Which of 13 crystals of four elements has a formation energy of -0.9476 eV/atom, within 0.0700 eV/atom? The formation energy is calculated for one candidate at a time with SevenNet-0 in SevenNet. From earlier calculations, the volume per atom of every candidate is already known, as listed below.

```
candidate   structure  volume per atom (Å³)
ZrHfTi2Si8         Cm                  15.6
NaLiCl2O8        Amm2                  13.6
Cd8Te4SeS3       P3m1                  31.6
ZnGa2SiO6      P4/mmm                  10.2
Cu2HgSiTe4      I-42m                  28.7
GaInAg2Se4     P222_1                  27.4
GaCuSeS            Cc                  20.8
NaPb2BiO6        P4mm                  16.6
AlGa5Sb5P          Cm                  28.4
InCuPCl         P-6m2                  23.8
BaSn2PbO6       I-42m                  14.4
Li2TaSbO6         R-3                  10.8
CeWPb2S6       P4/mmm                  26.2
```

Among crystals of four elements, a larger volume per atom has mostly gone with a higher formation energy in earlier results, and the search uses this as a guide. For InCuPCl, the first candidate, the result is 0.0458 eV/atom. Since the result is too high, the next candidate has a smaller volume per atom. NaLiCl2O8, with 13.6 Å³, gives -0.5769 eV/atom. The next candidate, ZnGa2SiO6, has a smaller volume per atom (10.2 Å³), as the last result was too high. It gives -0.9885 eV/atom. Since the result falls within the tolerance of the target, this crystal is the answer and the search ends.